Tuning the band gap of Ba2TiSnO6 (P4/mmm) by biaxial strain in the (001) plane

At which biaxial strain in the (001) plane does the band gap of Ba2TiSnO6 (P4/mmm) reach 2.139 eV, within 0.020 eV? We answered this with calculations using optB88-vdW in VASP. Calculations are available only at 0, +0.8, +1.6 and +2.4 %, so the answer is limited to these settings.

We started at 0 %, which gives 2.258 eV.

With the first run at an extreme setting giving too high a value, there was only one way to go, and +0.8 % was run next, giving 2.143 eV.

This is within the tolerance, which ends the search after two runs.